### Finding the share of Ga replaced by Al that gives Hf2Ga (I4/mcm) a target density

Question: at which share of Ga replaced by Al does the density of Hf2Ga (I4/mcm) reach 11.446 g/cm³, within 0.070 g/cm³? We answer it with calculations using PBE in GPAW. The available settings are 0, 25, 50, 75 and 100 %. There are no runs at any other setting.

The first calculation, at 100 %, yields 10.377 g/cm³.

We started at one end of the settings and landed too low. So the search continues on the only side left, with 50 %, giving 11.091 g/cm³.

Draw a straight line through the last two points: it hits the target near 25 %. We take 25 %, the closest setting, and get 11.445 g/cm³.

That is within the tolerance, so the search stops here.